Which of 9 crystals that contain indium reaches an elastic constant C44 of 40.4 GPa, within 3.0 GPa? We answer by computing candidates in turn with PET-OMat-S in UPET.

For each candidate, the mean nearest-neighbour distance is known from previous calculations. These values are shown below.

```
candidate,structure,mean nearest-neighbour distance (Å)
GaIn3Sb2As2,R3m,2.689
Ga2InSbP2,I-4m2,2.503
ScInB2O6,R-3,1.545
In3NiPd,P3m1,2.718
LaInRh2Bi,I4mm,2.811
In4Au3Sn2,P3m1,2.897
AlInB4N6,P3m1,1.633
Ga3In2As4P,R3m,2.515
Y3Sc3InN7,R3m,2.341
```

In earlier results for crystals that contain indium, a larger mean nearest-neighbour distance usually accompanies a lower elastic constant C44. Candidates are chosen with this in mind.

The first candidate is GaIn3Sb2As2. Its elastic constant C44 comes out as 19.9 GPa. This falls short of the target. The next candidate has a smaller mean nearest-neighbour distance. We choose Ga3In2As4P, with 2.515 Å, which yields 28.3 GPa. By a linear estimate, the target corresponds to a mean nearest-neighbour distance of about 2.264 Å. Y3Sc3InN7, at 2.341 Å, is the nearest remaining choice. It yields 98.5 GPa. We draw a straight line through the last two results. It places the target near a mean nearest-neighbour distance of 2.485 Å. The nearest remaining candidate, Ga2InSbP2 at 2.503 Å, gives 42.9 GPa. The search is complete after four runs, as this crystal meets the target within the tolerance.